## Finding the biaxial strain in the (010) plane that gives W2MoSi6 (C2/m) a chosen strain normal to the plane

We ask at which biaxial strain in the (010) plane the strain normal to the plane of W2MoSi6 (C2/m) reaches 0.52 %, within 0.05 %, and answer with r2SCAN calculations in the unnamed code. The answer has to come from a fixed set of settings, because runs are possible only at -1, -0.5, +0.5 and +1 %.

The first run, at +1 %, gives −0.47 %.

So far the result is too low. We know that a crystal that is stretched in a plane usually gets thinner across it. This points us to +0.5 %, and the run there gives −0.23 %.

We fit a straight line to the last two runs and read off about −1.06 %. The run at −1 %, nearest to that, gives 0.51 %.

This is within the tolerance, so the search stops here.